I ask at which biaxial strain in the (010) plane the volume per atom of GaAgSeS (Pm) reaches 18.90 Å³, within 0.02 Å³, and answer it with PBE+D3(BJ) calculations in VASP. For this question I am restricted to runs at -2.25, -1.5, -0.75 and 0 %.

I start at 0 % and obtain 19.06 Å³.

With the value too high at this point, I use the fact that stretching a crystal usually gives it more volume. Accordingly I run -0.75 % next, which gives 18.90 Å³. So -0.75 % is the answer, with 18.90 Å³, reached in two runs.